We searched for the biaxial strain in the (100) plane that brought the volume per atom of ZnCoSiO4 (Imma) to 9.86 Å³, within 0.03 Å³, using PBEsol calculations performed with VASP. The grid of settings comprised -2, -1, 0, +1 and +2 % only.

A first calculation was made at 0 % and gave 9.72 Å³.

Because stretching a crystal usually gives it more volume, and the result up to that point was too low, +1 % was chosen next. It gave 9.85 Å³.

The value was within the tolerance, and the search was complete after two runs.